The question is which of 11 crystals that contain silver has a density of 8.8 g/cm³, within 0.2 g/cm³. The density is calculated for one candidate at a time with PET-MAD-S 1.6 in UPET 0.3.1. The table below gives the known mean atomic mass of every candidate.

```
candidate           mean atomic mass (u)
NaAgSe (P4/nmm)                    69.94
Ag3PSe4 (Pmn2_1)                   83.81
AgInTe2 (P4/mmm)                  119.47
In2CuAg5 (Pm)                     104.07
CuAgSn (I4/mmm)                    96.71
AlGaAg2S4 (I-4)                    55.09
Ba2Ag2BiAs (P-3m1)                129.05
CsRbInAgF6 (F-43m)                 55.51
Cu3Ag3Sn2 (R3m)                    93.96
Ag3Sb (Cu3Au type)                111.34
CaAg (Cmcm)                        73.97
```

The candidates were chosen with the help of a trend seen in earlier results for crystals that contain silver: where the mean atomic mass is higher, the density is mostly higher as well.

1. NaAgSe is calculated first, and its density comes out as 5.3 g/cm³.
2. Too low a value is found, so the search moves to a higher mean atomic mass. For In2CuAg5, with 104.07 u, 9.8 g/cm³ is obtained.
3. Fitting a straight line to the last two results gives a mean atomic mass of about 96.49 u. So CuAgSn is next, at 96.71 u. Its result is 8.7 g/cm³.

This crystal is therefore the one that was sought, and the search ends after three runs.